### Finding the strain along [001] under uniaxial stress that gives TiO2 (I4_1/amd) the minimum direct gap I want

Which strain along [001] under uniaxial stress brings the minimum direct gap of TiO2 (I4_1/amd) to 2.502 eV, within 0.004 eV, can be answered with TPSS calculations in VASP, and that is what was done here. Before these calculations, all structures had been relaxed with PBEsol. Only -2.4, -1.2, 0, +1.2 and +2.4 % are available as settings for the runs.

A first calculation at 0 % comes out at 2.537 eV. The value is above the target. With only one run there is no way to know which direction helps, so a second calculation at +1.2 % follows and yields 2.559 eV. Drawing a straight line through the two most recent points puts the target near −1.9 %, so the next run is at −2.4 %, the closest setting available, and it yields 2.500 eV. That falls within the tolerance, so no further runs are needed.